The maximum zone-centre phonon frequency without LO shift of 12 crystals that contain barium is calculated one by one with SevenNet-0 in SevenNet 0.13.0 until one comes within 20.0 cm⁻¹ of 772.8 cm⁻¹.

Earlier calculations give the following bulk modulus for each of the candidates.

```
candidate,bulk modulus (GPa)
Ba2CaHf3O9 (P-3m1),164.8
BaHfFe2Si2 (P4mm),57.8
Ba4CdO5 (I4/mmm),54.4
BaSrZrNbO6 (P4mm),149.9
Ba3Al2SnO8 (Cm),65.5
BaSrHfSnO6 (P4/nmm),150.7
BaYbMg4Bi4 (C2/m),29.4
BaFeCO2 (P4/mmm),113.9
BaSrZrTiO6 (Pmmm),160.4
BaSn2PbO6 (P4/mmm),143.1
Ba3ZrSn2O9 (P4/mmm),142.3
Ba2ScTaO6 (Amm2),114.9
```

In earlier results for crystals that contain barium, a higher maximum zone-centre phonon frequency without LO shift is mostly found together with a higher bulk modulus. This helps in picking the next candidate.

The first result is that of BaHfFe2Si2: 400.0 cm⁻¹. This is below the target, and Ba2CaHf3O9 is chosen next for its higher bulk modulus of 164.8 GPa. It yields 793.1 cm⁻¹. The last two results, joined by a straight line, point to a bulk modulus of about 159.3 GPa. Running BaSrZrTiO6 (160.4 GPa), the nearest remaining, gives 759.5 cm⁻¹. This matches the target of 772.8 cm⁻¹, so the search stops with this crystal.